Finding the right pressure for a target mean nearest-neighbour distance in Ti3WSi4 (Pm)

My question here is simple: what pressure brings the mean nearest-neighbour distance of Ti3WSi4 (Pm) to 2.4579 Å, give or take 0.0020 Å? To find out, I ran PBE calculations in SIESTA 5.4.2. The settings available to me were limited to 0, 2.5, 5 and 7.5 GPa.

The first calculation, at 7.5 GPa, comes out at 2.4479 Å.

So far the value was too low. It is well established that pressure usually brings the atoms closer together, so the next setting to try was 5 GPa, and it gave 2.4577 Å. Since this is within the tolerance, there was no need for another run.